The aim is the pressure at which AlCoAg2 (P3m1) has a mean nearest-neighbour distance of 2.492 Å, to within 0.004 Å. Calculations use PBEsol in VASP. The choice is limited to 0, 5, 10 and 15 GPa, since calculations are possible at these settings and at no others.

The search begins at 0 GPa, with a result of 2.564 Å.
It is known that pressure usually brings the atoms closer together. Because the current value is too high, the next run used 5 GPa and obtained 2.535 Å.
The result moved the right way, though not far enough. At 15 GPa, the next run gives 2.490 Å.
That result is within the tolerance, and the search stops after three runs.